In this section I look for the biaxial strain in its plane that brings the band gap of MnCdCl4 (single layer) to 3.47 eV, within 0.01 eV, with calculations done in VASP 6.6.1 at the PBEsol+U level. Only the settings 0, +1.2, +2.4 and +3.6 % were available for the runs.

A first run was made at 0 % and gave 3.59 eV. Run one used an end setting and came out too high. That leaves settings on one side only. Next is +1.2 %, which gives 3.55 eV. A straight line through the last two runs reaches the target at about +3.6 %, so the next run was made at the nearest available setting, +3.6 %, which gives 3.47 eV. This meets the target of 3.47 eV within the tolerance, which brought the search to an end.